Calculations with PET-MAD-S 1.6 in UPET 0.3.1 are used to determine the biaxial strain in the (010) plane at which ZrO2 (Pca2_1) has a density of 5.752 g/cm³, within 0.020 g/cm³. Runs can be carried out at -3, -1.5, 0, +1.5 and +3 %, and at no other settings.

A first calculation is made at 0 % and gives 5.999 g/cm³.
As the result is too high and stretching a crystal usually lowers its density, the search moves to +1.5 %. That run gives 5.880 g/cm³.
Drawing a straight line through the two most recent results puts the target near +3.1 %. The closest setting that can be used, +3 %, yields 5.759 g/cm³.
The result is close enough to the target value of 5.752 g/cm³, so the search ends after three runs.